**Search over biaxial strain in the (0001) plane for the target c-axis phonon-limited resistivity at 300 K of CuSn (NiAs type)**

The aim here is to find the biaxial strain in the (0001) plane at which CuSn (NiAs type) has a c-axis phonon-limited resistivity at 300 K of 8.1 μΩ cm, to within 0.1 μΩ cm. The runs were done with PBEsol in the unnamed plane-wave code. Calculations are available only at the following settings: -2.4, -1.2, 0, +1.2 and +2.4 %.

The first run, at 0 %, gives 6.7 μΩ cm. The result lies below the target. To learn which way to move, a second run was made at −1.2 %, and it gives 6.4 μΩ cm.

That step took the value the wrong way. A run on the other side, at +2.4 %, yields 8.1 μΩ cm. With 8.1 μΩ cm at +2.4 %, the target of 8.1 μΩ cm is met. In total the search used three runs.

The runs described in this entry are summarised below, in the order in which they were run.

| strain (%) | c-axis phonon-limited resistivity at 300 K (μΩ cm) |
|---|---|
| 0 | 6.7 |
| −1.2 | 6.4 |
| 2.4 | 8.1 |